The question here is which pressure sets the mean nearest-neighbour distance of Al3NiCu (P3m1) to 2.427 Å, within 0.003 Å, and we answer it with PBEsol calculations in VASP. Calculations are possible at 0, 2.5, 5 and 10 GPa and at no intermediate or further settings.

A first calculation at 10 GPa gives 2.373 Å.
So far the result is too low, and pressure usually brings the atoms closer together. The search therefore continues with 2.5 GPa and obtains 2.412 Å.
Drawing a straight line through the last two results, we expect the target at about −0.4 GPa. The nearest setting, 0 GPa, yields 2.425 Å.
This is close enough to the target of 2.427 Å, which ends the search after three runs.

The table below lists every run described above in the order in which it was made.

```json
[
  {"pressure (GPa)": 10, "mean nearest-neighbour distance (Å)": 2.373},
  {"pressure (GPa)": 2.5, "mean nearest-neighbour distance (Å)": 2.412},
  {"pressure (GPa)": 0, "mean nearest-neighbour distance (Å)": 2.425}
]
```